The pressure at which Be4I5Br3 (P1) attains a given lattice parameter c

For Be4I5Br3 (P1), the aim is a lattice parameter c of 8.0386 Å, within 0.0100 Å, by adjusting the pressure. Each run is calculated with r2SCAN+D3(BJ) in VASP. Calculations are available only at 0, 0.5, 1 and 1.5 GPa.

Starting at 0 GPa, the result is 8.3340 Å. The value so far is too high. Since pressure usually shortens the lattice parameters, the next setting is 0.5 GPa, which gives 8.2081 Å. By a linear estimate from the last two runs, the target lies at about 1.17 GPa. The nearest setting, 1 GPa, yields 8.1137 Å. A linear estimate from the last two runs puts the target near 1.40 GPa. The closest setting available is 1.5 GPa, which gives 8.0375 Å. The result meets the target of 8.0386 Å within the tolerance, so the search stops here.